# Tuning the band gap of FeC5O5 (C2/c) by pressure

This experiment determines, with PBEsol in GPAW, the pressure at which FeC5O5 (C2/c) has a band gap within 0.009 eV of 3.587 eV. No relaxation was performed at this stage. The structures had already been relaxed with r2SCAN+D3(BJ). Calculations can be carried out at the following settings only: 0, 1.5, 3 and 4.5 GPa.

Starting at 4.5 GPa, the calculation yields 3.409 eV. Since the result at the extreme setting was already too low, the search continues on the one remaining side with 3 GPa, which gives 3.443 eV.

Right direction, insufficient step. Next run at 1.5 GPa: 3.496 eV. On a linear estimate the target lies at about −1.1 GPa. Of the settings available, 0 GPa is nearest. It gives 3.590 eV. The result agrees with the target of 3.587 eV to within the tolerance, so the search is complete after four runs.